Finding a crystal with a given minimum direct gap among crystals of space group C2/m that contain sulfur

This study searches among 13 crystals of space group C2/m that contain sulfur for one with a minimum direct gap of 0.74 eV, to within 0.09 eV, calculating candidates one by one with PBE in GPAW. The calculations start from structures that had previously been relaxed with PBEsol.

The mean atomic mass of each candidate is known beforehand and appears in the table below.

| candidate | mean atomic mass (u) |
|---|---|
| Zn3As2S2Cl8 | 46.2 |
| NaCu3S2 | 46.3 |
| Na2PS3 | 28.9 |
| Ag2BiSbS4 | 84.3 |
| Pb4TeSeS2 | 137.4 |
| KCu3S2 | 49.0 |
| Pb6Te3Se2S | 151.3 |
| Sr2PtSO6 | 49.8 |
| GaInS3 | 56.1 |
| Pb6SeS5 | 123.5 |
| Cd3SeS2 | 80.1 |
| CdSn2PbS4 | 85.7 |
| RbCu3S2 | 56.7 |

The search is guided by a trend seen in earlier results for crystals of space group C2/m that contain sulfur, where a higher mean atomic mass mostly comes with a smaller minimum direct gap.

Starting with Pb6Te3Se2S, we obtain 0.46 eV.

To raise the value toward the target, we move to a lower mean atomic mass with Pb4TeSeS2, whose mean atomic mass is 137.4 u. Its result is 0.37 eV.

The result for Pb4TeSeS2 went in the opposite direction to what the rule of thumb suggests, so the mean atomic mass is not the whole story. We go on with the search. As the result falls short of the target, we turn to a crystal with a lower mean atomic mass, namely Pb6SeS5 (123.5 u), which yields 0.29 eV.

The calculation for Pb6SeS5 did not follow the rule of thumb, as its result lies further from the target. The mean atomic mass is thus only a rough guide, and the search proceeds. Since the last result is too low, CdSn2PbS4 is chosen next for its lower mean atomic mass of 85.7 u. The calculation gives 0.71 eV.

This is the crystal the search was looking for, so no further candidates need to be checked.